Sought: the pressure that brings the density of Hg2O (Pn-3m) to 9.60 g/cm³, within 0.03 g/cm³. Each run uses MACE-MPA-0 in MACE. Only the settings 0, 0.5, 1, 1.5 and 2 GPa are available for calculation, and no values in between can be run.

At 0 GPa, the first calculation gives 9.32 g/cm³.

It is known that pressure raises the density. Because the current value is too low, the next run used 1 GPa and obtained 9.67 g/cm³.

Since the target falls between the results at 0 GPa and 1 GPa, the next run is at 0.5 GPa, between them. It gives 9.50 g/cm³.

The search ends without a match. The target of 9.60 g/cm³ lies between the results for 0.5 GPa and 1 GPa, which are adjacent settings, yet both miss the tolerance. Of the two, 1 GPa comes closest with 9.67 g/cm³. Linear interpolation puts the target near 0.79 GPa.